**Which of the crystals of two elements has the wanted volume per atom?**

This search covers 11 crystals of two elements. The target is a volume per atom of 20.57 Å³, within 0.90 Å³. We run PBE in VASP 6.6.1 for one candidate at a time. Below is the mean atomic mass of each candidate. These values are already known.

```
candidate,mean atomic mass (u)
LiSc3 (Cu3Au type),35
HfF (rock salt),99
BaB5 (P6/mmm),32
SiO3 (I4/mmm),19
Si5Ge (Immm),36
Bi3As2 (P-3m1),155
ZrBr3 (C2/m),83
As2Se (P4/mmm),76
Al4Co (Cm),33
Mn3B4 (Immm),30
PtSe2 (P4/mmm),118
```

For crystals of two elements, earlier results show that a higher mean atomic mass mostly goes with a larger volume per atom. We use this to pick the next candidate.

The first candidate is Bi3As2. The calculation gives 30.05 Å³. Too high. We move to a lower mean atomic mass and choose HfF, whose mean atomic mass is 99 u. The result is 14.68 Å³. We draw a straight line through the last two results. It points to a mean atomic mass of about 120 u. The closest remaining crystal is PtSe2 (118 u). Its result is 20.96 Å³. So this crystal is the one we wanted. We stop.